The search ran over 10 films that contain nitrogen, looking for an electron affinity of 4.42 eV within 0.09 eV. Candidates were calculated one after another with HSE06 in VASP. Before any of this, the crystal structures had been relaxed with r2SCAN.

The table below gave the band gap for every candidate, taken from earlier calculations.

```
candidate       crystal structure    film  band gap (eV)
AlGa3PN3(010)                  Cm   5.0 Å          2.377
ScN(110)              zinc blende   6.8 Å          2.392
GaN(110)                rock salt  10.5 Å          0.829
ScAl5N6(010)                 C2/m   8.8 Å          1.893
Al2PN(11-20)                 P3m1   8.7 Å          1.966
AlBN2(010)                 Pmc2_1  10.1 Å          3.322
ScAlN2(110)                P4/mmm  15.0 Å          2.274
Sc3AlN4(11-20)               R-3m   7.7 Å          1.276
In3P2N(11-20)                P3m1   5.9 Å          1.349
YScInN3(010)                 Imm2   7.1 Å          2.323
```

The choice was guided by earlier results for films that contain nitrogen, where those with a larger band gap mostly had a smaller electron affinity.

Our first calculation was for AlGa3PN3(010) and gave an electron affinity of 3.56 eV. That was too low, so the next crystal had a smaller band gap. It was ScAl5N6(010), with 1.893 eV, and it gave 3.56 eV. To bring the value up, the next pick had a smaller band gap. It was Sc3AlN4(11-20), whose band gap was 1.276 eV, and the result was 2.58 eV. This time the rule of thumb failed. Sc3AlN4(11-20) took us further from the target, so the band gap was not all that counted. We kept going. Since the result was below the target, we moved to a smaller band gap and took GaN(110) (0.829 eV), which gave 4.40 eV. That matched the target of 4.42 eV, and the search ended after four runs.